**Pressure as a means of setting the lattice parameter c of Ga4InP5 (R3m)**

For Ga4InP5 (R3m), we seek the pressure that yields a lattice parameter c of 47.911 Å to within 0.010 Å, by means of PBEsol calculations in Quantum ESPRESSO. No settings other than 0, 0.5, 1 and 1.5 GPa were included in the calculations.

A first run is performed at 1 GPa and gives 47.825 Å. The result to date is too low. It is established that pressure usually shortens the lattice parameters, so the search continues with 0.5 GPa, for which a value of 47.917 Å is obtained. The target is reproduced within the tolerance, and the search terminates at this point. Interpolating between the calculated points, the target of 47.911 Å itself would be attained at about 0.533 GPa.